Which of these 11 crystals that contain strontium reaches a formation energy of −2.696 eV/atom within 0.100 eV/atom? Running them in turn with PBE in CP2K. Known from earlier runs: the mean nearest-neighbour distance of each candidate. See the table.

```
candidate    structure  mean nearest-neighbour distance (Å)
Sr3ReH7       P6_3/mmc                                2.054
BaSrZrSnO6         I-4                                2.232
SrHfAl2O6          R32                                1.974
SrCuF3            P2/m                                2.044
Sr2ZrTiO6       P4/mcc                                2.138
BaSrTa2N2O4      I-42m                                2.206
Sr2ZrSi2O8        P4bm                                1.825
SrNi2Ge2        I4/mmm                                2.579
CsSrI3              P1                                3.424
Sr2GaIn2Pb        P3m1                                3.087
Sr2ZrRuO6         I4/m                                2.148
```

For crystals that contain strontium, a larger mean nearest-neighbour distance mostly goes with a higher formation energy. That is from earlier results. We use it to pick the next candidate. Started with Sr3ReH7. Got −0.415 eV/atom. Too high. Next comes Sr2ZrSi2O8, whose mean nearest-neighbour distance is smaller at 1.825 Å. Its result is −3.012 eV/atom. Linear estimate: mean nearest-neighbour distance near 1.853 Å. Nearest remaining candidate is SrHfAl2O6, at 1.974 Å. Got −3.002 eV/atom. Too low a result points to a larger mean nearest-neighbour distance, and SrCuF3, at 2.044 Å, is calculated next, yielding −2.600 eV/atom. This is the one. We stop here.